## Volume per atom of InBr (Cmcm) as a function of biaxial strain in the (010) plane

Calculations with PET-OMAD-S+D3(BJ) in UPET are used to find the biaxial strain in the (010) plane at which InBr (Cmcm) has a volume per atom of 27.399 Å³, within 0.060 Å³. No settings other than -4.5, -3, -1.5 and 0 % can be used for runs.

The search is started at -1.5 %, where 28.114 Å³ is obtained.

Because stretching a crystal usually gives it more volume, and the value so far is too high, the search was moved to -4.5 %. A value of 27.402 Å³ was found.

This lies within the tolerance of the target, and the search is stopped here.